Search among crystals that contain copper for a wanted mean nearest-neighbour distance

Which of 11 crystals that contain copper has a mean nearest-neighbour distance of 2.74 Å, within 0.03 Å? To answer this, the mean nearest-neighbour distance was calculated for one candidate at a time with PET-OMat-S in UPET 0.3.1.

Already available for all candidates is the mean atomic mass, as listed here.

| candidate | structure | mean atomic mass (u) |
|---|---|---|
| Ni3Cu3Sn2 | Pm | 75.5 |
| Li2Cu2MoS4 | I-42m | 40.6 |
| Cd2Co3Cu3N2 | P-4m2 | 62.0 |
| CuBiS2 | P4/mmm | 84.2 |
| CuAgAu2Sn2 | Cmcm | 133.8 |
| CuPtSeO | R3m | 88.4 |
| CoNi2Cu | P4mm | 60.0 |
| LiCuS | P-42m | 34.2 |
| Cu2AgRh | P3m1 | 84.5 |
| CoNi2Cu4Ir | Pm | 77.8 |
| ZnCu2GeTe4 | I-42m | 96.9 |

In earlier results for crystals that contain copper, a higher mean atomic mass usually came with a larger mean nearest-neighbour distance. Candidates were selected with this in mind.

1. The first candidate is CoNi2Cu4Ir, with a calculated mean nearest-neighbour distance of 2.52 Å.
2. Since the value is below the target, the next choice is ZnCu2GeTe4, whose mean atomic mass is higher at 96.9 u. The result is 2.60 Å.
3. From a straight line through the two most recent results, the target corresponds to a mean atomic mass of roughly 130.3 u. The nearest remaining candidate, CuAgAu2Sn2 (133.8 u), gives 2.75 Å.

This crystal is therefore the one sought, and the search ends here.